### Looking through crystals that contain aluminium for a target effective electron mass

I looked for a crystal with an effective electron mass of 0.23 mₑ, within 0.01 mₑ, among 9 crystals that contain aluminium, working through them one at a time with N12 in VASP.

The following table gives the band gap of all the candidates, as found in earlier calculations.

| candidate | structure | band gap (eV) |
|---|---|---|
| Al3BiAs2 | Imm2 | 0.572 |
| AlGaInN3 | P3m1 | 1.035 |
| Al2AgAuS4 | I-4 | 1.748 |
| AlAgSiS4 | I-4 | 3.246 |
| AlCd2AuSe4 | I-42m | 0.312 |
| Al3SbAs2 | Imm2 | 1.069 |
| LiAlCd2Se4 | I-42m | 1.722 |
| AlCd2AgSe4 | I-42m | 0.885 |
| AlAuS2 | I-42d | 1.234 |

Earlier results for crystals that contain aluminium show that those with a larger band gap mostly have a larger effective electron mass, and I used this to guide the choice. My first choice was AlGaInN3, and its effective electron mass turned out to be 0.16 mₑ. Being too low, the result pointed to a crystal with a larger band gap. That was LiAlCd2Se4, at 1.722 eV, with a result of 0.17 mₑ. This was too low, which called for a larger band gap. I chose Al2AgAuS4 at 1.748 eV, and the result was 0.23 mₑ. That makes this crystal the one being looked for, and the search stops here.